Finding a crystal of the required longitudinal speed of sound among crystals of space group Pmm2

Aim: find among 13 crystals of space group Pmm2 one whose longitudinal speed of sound is 6.17 km/s, within 0.10 km/s. Candidates are run one by one with r2SCAN in the unnamed plane-wave code. Values of mean nearest-neighbour distance already calculated for the candidates:

| candidate | mean nearest-neighbour distance (Å) |
|---|---|
| BaZr2SnO6 | 2.15 |
| Si7C | 2.14 |
| TaMoC2 | 2.21 |
| AlCuRu2 | 2.59 |
| Al3In3Sb2AsP3 | 2.51 |
| AgIrW2 | 2.76 |
| Nb5VCoRh | 2.57 |
| TaGaCd2As4 | 2.49 |
| Si7Sn | 2.38 |
| AlGa3Bi3P | 2.62 |
| ZnCdSeS | 2.44 |
| GaInAsP | 2.46 |
| AgPtW2 | 2.73 |

Earlier results for crystals of space group Pmm2 show that those with a larger mean nearest-neighbour distance mostly have a lower longitudinal speed of sound, which guides the choice here.

1. The calculation for AgIrW2, the first candidate, gives 4.99 km/s.
2. That is too low, so a crystal with a smaller mean nearest-neighbour distance is next: AlCuRu2, whose mean nearest-neighbour distance is 2.59 Å. It gives 5.96 km/s.
3. On a straight line through the last two results, the target would lie at a mean nearest-neighbour distance of roughly 2.55 Å. Among the remaining candidates Nb5VCoRh comes closest, with 2.57 Å. It gives 6.14 km/s.

That is the one. Three runs in all.